The question was which of 14 crystals with the antifluorite structure has a lattice parameter a of 6.88 Å, within 0.10 Å. I calculated the lattice parameter a one candidate at a time with SevenNet-l3i5 in SevenNet 0.13.0. For guidance I had the mean atomic mass of all candidates already, as in this table.

\begin{tabular}{lr}
\hline
candidate & mean atomic mass (u) \\
\hline
Rb2S & 68 \\
Ni2P & 49 \\
Li2S & 15 \\
Al2Mo & 50 \\
Mg2Si & 26 \\
In2Pt & 142 \\
Rb2Te & 100 \\
Al2W & 79 \\
Be2Si & 15 \\
Rb2Se & 83 \\
Cu2Te & 85 \\
Mg2Sn & 56 \\
Sr2Si & 68 \\
Na2Se & 42 \\
\hline
\end{tabular}

For crystals with the antifluorite structure, previous results suggest that the mean atomic mass and the lattice parameter a mostly rise together. Candidates with a higher mean atomic mass should therefore have a larger lattice parameter a, and I chose on that basis.

I started with Li2S, which gave 5.72 Å.

The value was below the target. Going to a higher mean atomic mass meant Mg2Sn, at 56 u, which gave 6.81 Å.

Since this is within the tolerance, this crystal is the answer, found after two runs.